Finding a crystal with a set density of states near the Fermi level among films that contain niobium

Which of 12 films that contain niobium had a density of states near the Fermi level of 0.274 states/eV per atom, within 0.020 states/eV per atom? We calculated one candidate after another with PBEsol in the unnamed code. The table below lists the mean nearest-neighbour distance of each candidate from earlier calculations.

| candidate | crystal structure | film | mean nearest-neighbour distance (Å) |
|---|---|---|---|
| HfTa2NbC4(010) | C2/m | 6.3 Å | 2.1178 |
| YNbN2(11-20) | P6_3/mmc | 4.7 Å | 2.0549 |
| Ta2NbSi3C6(11-20) | – | 10 Å, Nb at the surface | 1.9064 |
| LiNb2O5(010) | Pmmn | 12.1 Å | 1.9032 |
| Zr2NbC2N(10-10) | P-3m1 | 5.6 Å | 2.0959 |
| HfTaNbC3(010) | Imm2 | 11.2 Å | 2.1803 |
| NbVC2(11-20) | P-6m2 | 7.3 Å | 2.0199 |
| NbIr(101) | – | 9 Å, Nb at the surface | 2.6873 |
| NbGe2(11-20) | P6_222 | 10.7 Å | 2.6326 |
| TiNb2N3(010) | Cmcm | 22.9 Å | 2.1430 |
| ZrNb3C4(11-20) | R-3m | 4.8 Å | 2.1685 |
| NbAl2Ni(100) | I-4m2 | 7.5 Å | 2.5079 |

Earlier results for films that contain niobium showed that those with a larger mean nearest-neighbour distance mostly had a higher density of states near the Fermi level, and this guided the choice.

The search began with ZrNb3C4(11-20), at 0.596 states/eV per atom. The value exceeded the target, so we moved to a smaller mean nearest-neighbour distance and took LiNb2O5(010) (1.9032 Å), which gave 0.219 states/eV per atom. A linear estimate from the last two results gave a mean nearest-neighbour distance of about 1.9419 Å. The closest remaining candidate was Ta2NbSi3C6(11-20) (1.9064 Å), which gave 0.263 states/eV per atom. This was the crystal being looked for, and the search ended there.